Strain along [11-20] under uniaxial stress needed for the target mean nearest-neighbour distance of BN (wurtzite)

At which strain along [11-20] under uniaxial stress does the mean nearest-neighbour distance of BN (wurtzite) come to 1.552 Å, within 0.001 Å? We answer this with PBEsol calculations in Quantum ESPRESSO 7.5. Runs are possible only at -3, -2, -1 and 0 %.

We start at -3 % and obtain 1.535 Å.

It is known that stretching a crystal usually moves its atoms apart. With the value too low, the next setting is -2 %, and it gives 1.543 Å.

A linear estimate from the last two runs puts the target near -0.9 %. We run at -1 %, the closest available setting, and get 1.552 Å.

This is within tolerance of the target, so the search ends.

Runs to date, in order of execution:

```
strain (%)  mean nearest-neighbour distance (Å)
-3                                        1.535
-2                                        1.543
-1                                        1.552
```